## The maximum atomic spin moment of crystals that contain hafnium and a search for a set value

We search 9 crystals that contain hafnium for a maximum atomic spin moment of 1.09 μB, allowing 0.04 μB. One candidate at a time is calculated with WC in SIESTA. The crystal structures had been relaxed with PBEsol before these calculations.

Table: density of states near the Fermi level for each candidate, taken from earlier calculations.

| candidate | DOS within 0.2 eV of the Fermi level (states/eV per atom) |
|---|---|
| HfTiCr2N4 (P2/m) | 0.2 |
| HfVS4 (Cmmm) | 0.6 |
| Hf3Co3Si2Ge (P-6) | 0.7 |
| HfVO4 (Cmmm) | 0.6 |
| KLaHfRuO6 (F-43m) | 0.3 |
| HfMnCo (Imma) | 1.1 |
| HfTiN2 (P-6m2) | 0.6 |
| HfVSe4 (Cmmm) | 0.6 |
| HfVO4 (R-3m) | 0.5 |

Earlier results for crystals that contain hafnium show that those with a higher density of states near the Fermi level mostly have a smaller maximum atomic spin moment. This guides the choice of the next candidate.

First comes KLaHfRuO6, whose maximum atomic spin moment is 1.21 μB. Too high, so we move to a higher density of states near the Fermi level. For HfVO4 (R-3m), with 0.5 states/eV per atom, the result is 1.08 μB. That meets the tolerance. The search ends here after two runs.